The question is which of 10 films with (010) faces reaches a band gap of 0.5 eV, within 0.1 eV. We answer it by calculating one candidate after the other with r2SCAN+rVV10 in the unnamed code.

Below is the mean nearest-neighbour distance of each candidate, taken from earlier calculations.

| candidate | crystal structure | film | mean nearest-neighbour distance (Å) |
|---|---|---|---|
| NiSn(010) | Pnma | 9.5 Å | 2.5108 |
| NiSb2(010) | Pnnm | 15.7 Å | 2.5028 |
| InAgS2(010) | Pna2_1 | 8.2 Å | 2.4426 |
| NiPtSiGe(010) | P2_1/m | 5.3 Å | 2.2998 |
| Al6NiAg(010) | – | 12 Å, Ni at the surface | 2.5814 |
| LiInSe2(010) | Pna2_1 | 4.3 Å | 2.4836 |
| SiGeN2O(010) | Cm | 7.5 Å | 1.6807 |
| ZrTi3O8(010) | Cmmm | 10.0 Å | 1.9089 |
| PbO2(010) | Pbcn | 11.9 Å | 2.1126 |
| Sr2FeO3(010) | Immm | 7.6 Å | 2.1197 |

Among films with (010) faces, a larger mean nearest-neighbour distance has mostly gone together with a smaller band gap in earlier results, and this guides our choice. First we calculate SiGeN2O(010) and find 2.1 eV. Too high, then, and so the next candidate should have a larger mean nearest-neighbour distance. We take Sr2FeO3(010) (2.1197 Å) and find 0.4 eV. This is the crystal we were looking for, and the search ends here after two runs.